### A screen of crystals that contain arsenic for a desired density

The aim is to identify, among 10 crystals that contain arsenic, one with a density of 4.698 g/cm³ within 0.100 g/cm³, and to this end the candidates are calculated one at a time with PBE in VASP 6.6.1. For all candidates the mean atomic mass is known in advance, as the following table shows.

| candidate | structure | mean atomic mass (u) |
|---|---|---|
| Al2BiAs | P3m1 | 84.5 |
| Na2CoNiAs2 | P-4m2 | 52.2 |
| HfCo3Ir3As4 | Amm2 | 112.0 |
| GaIn2As2P | P3m1 | 80.0 |
| AgAsSe2 | P4/mmm | 85.2 |
| Ga5AsP4 | R3m | 54.7 |
| Ga3InAs2N2 | Pm | 62.7 |
| AgBiAsI | P3m1 | 129.7 |
| Al2Ga3As3N2 | Imm2 | 51.6 |
| Cd2As3I | C2/c | 96.1 |

Among crystals that contain arsenic, a higher mean atomic mass has mostly gone together with a higher density in earlier results, which provides a guide for the search.

Starting with AgAsSe2, the calculation gives a density of 6.621 g/cm³. The result is too high, so a candidate with a lower mean atomic mass is needed, and Ga3InAs2N2, at 62.7 u, gives 5.724 g/cm³. Because the value exceeds the target, Al2Ga3As3N2 is tried next, since its mean atomic mass of 51.6 u is lower. It returns 4.767 g/cm³. This crystal is therefore the one that was sought, and the search ends here.